Target: a maximum gap near the Fermi level of 2.01 eV for CdS (zinc blende), within 0.02 eV. Variable: share of S replaced by I. Method: HSE06 in VASP 6.6.1. The available settings are limited to 0, 3.7, 6.25 and 12.5 %.

First run, at 6.25 %: 1.94 eV. Since the value is too low and a single run gives no direction, the next run is at 12.5 %. Result: 1.74 eV. A straight line through the last two runs reaches the target at about 4.1 %. The nearest available setting, 3.7 %, gives 2.01 eV. This is within tolerance. The search ends.